My aim was a crystal with a minimum direct gap of 3.1 eV, within 0.1 eV, chosen from 13 crystals that contain gallium. I calculated each candidate's minimum direct gap in turn with PBE in VASP.

Here is the mean nearest-neighbour distance of each candidate, as found in earlier calculations.

```json
[
  {"candidate": "LuAlGaInO6", "structure": "Cm", "mean nearest-neighbour distance (Å)": 1.9408},
  {"candidate": "Al2Ga2InP5", "structure": "Cm", "mean nearest-neighbour distance (Å)": 2.3968},
  {"candidate": "Ga3Fe", "structure": "P4_2/mnm", "mean nearest-neighbour distance (Å)": 2.3822},
  {"candidate": "ScAl5Ga2N8", "structure": "P-42m", "mean nearest-neighbour distance (Å)": 1.9294},
  {"candidate": "LuSc3Al2Ga2O12", "structure": "R3", "mean nearest-neighbour distance (Å)": 1.9602},
  {"candidate": "Ga2InP3", "structure": "R3", "mean nearest-neighbour distance (Å)": 2.4133},
  {"candidate": "Al2Ga5N7", "structure": "R-3m", "mean nearest-neighbour distance (Å)": 2.1015},
  {"candidate": "Mg2ScGa3O8", "structure": "Cm", "mean nearest-neighbour distance (Å)": 1.9696},
  {"candidate": "AlGaSbP", "structure": "Pmm2", "mean nearest-neighbour distance (Å)": 2.4913},
  {"candidate": "Al3Ga3WO12", "structure": "R3", "mean nearest-neighbour distance (Å)": 1.9070},
  {"candidate": "AlGaBP3", "structure": "C222_1", "mean nearest-neighbour distance (Å)": 2.1345},
  {"candidate": "AlGaIn2P4", "structure": "P3m1", "mean nearest-neighbour distance (Å)": 2.4487},
  {"candidate": "Ga4As3P", "structure": "P3m1", "mean nearest-neighbour distance (Å)": 2.4466}
]
```

Earlier results offer a useful hint for crystals that contain gallium. Those with a larger mean nearest-neighbour distance mostly have a smaller minimum direct gap, so I chose with that in mind.

I started with Ga2InP3, which gives 0.8 eV. The result is below the target, so I picked Mg2ScGa3O8, whose mean nearest-neighbour distance is smaller at 1.9696 Å. It gives 2.5 eV. The value is too low, so the next candidate has a smaller mean nearest-neighbour distance: Al3Ga3WO12, at 1.9070 Å, giving 3.1 eV. That value is what I was looking for, so the search ends with this crystal.